Searching crystals that contain lead for a given minimum direct gap

Which of 11 crystals that contain lead has a minimum direct gap of 2.0 eV, within 0.1 eV? Candidates are calculated one at a time, using PBEsol in Quantum ESPRESSO.

The table lists the formation energy for each candidate. The values come from earlier calculations.

```
candidate	formation energy (eV/atom)
CdPb3Te4 (C2/m)	-0.33
ZrSiGePbO8 (P2)	-2.09
Sr2ZrPbO6 (I4/m)	-2.59
Sn2Pb4P2O13 (Imm2)	-1.55
Hg3PbTe4 (Cm)	-0.12
Pb3SeS2 (P-3m1)	-0.55
PbSO3 (Pnma)	-1.38
Pb2SeS (C2/m)	-0.55
CrPbO4 (Pnma)	-1.70
Pb5Te2SeS2 (I4mm)	-0.43
Sn2Pb3Te4Se (R3m)	-0.37
```

The choice is guided by earlier results for crystals that contain lead. There, a higher formation energy usually means a smaller minimum direct gap.

First up: Pb2SeS, with a calculated minimum direct gap of 0.2 eV. The result falls short of the target. So the search moves to a lower formation energy, picking CrPbO4 (-1.70 eV/atom). The result is 1.9 eV. This crystal fits the requirement. No further candidates are needed.